Matching a desired longitudinal speed of sound within crystals of space group Amm2

We search 11 crystals of space group Amm2 for a longitudinal speed of sound of 4.92 km/s within 0.20 km/s. The longitudinal speed of sound of each candidate is calculated separately with PET-OMat-S in UPET. Previous calculations give the volume per atom of all candidates. They are shown in the following table.

```
candidate,volume per atom (Å³)
ZrNbAg2,18.8
Ta3Nb4W2Mo,17.5
MnFe2Co3P3,11.0
TiNbSi4,14.7
ZrTa5NiGe2,17.2
GaCuAg5Sn,17.8
Mn3Ni3Ge2,11.8
FeCoB,8.9
Ge3Pb4C,29.7
CoNi2B3,8.0
KHf2BiO6,14.4
```

Among crystals of space group Amm2, a larger volume per atom mostly goes with a lower longitudinal speed of sound. This is known from earlier results. We use it to choose the next candidate.

For Ta3Nb4W2Mo, the first candidate, the longitudinal speed of sound is 4.49 km/s. The result is below the target. A smaller volume per atom is chosen next: TiNbSi4, with 14.7 Å³, which gives 7.41 km/s. A linear estimate gives a volume per atom of about 17.1 Å³. Among the remaining candidates, ZrTa5NiGe2 comes closest at 17.2 Å³. It gives 4.71 km/s. By the search rule and the results so far, the wanted crystal should have a volume per atom from 14.7 Å³ to 17.2 Å³. Among the untried candidates, none has a volume per atom in this range. The search therefore ends here. The closest result is 4.71 km/s, obtained for ZrTa5NiGe2.